The question is simple: for which share of N replaced by P does the lattice parameter c of Li3N (P6/mmm) come to 4.416 Å, within a margin of 0.040 Å? Calculations with PBEsol in VASP 6.6.1 supply the answer. Any answer has to come from a short list, since runs are available at 0, 33.3, 66.7 and 100 % and nowhere in between.

The opening run is made at 100 % and returns 4.737 Å.

The search began at an extreme setting, and the result came out too high. That leaves settings on one side only. Trying 66.7 % next gives 4.431 Å. This falls within the tolerance of the target, and the search ends after two runs.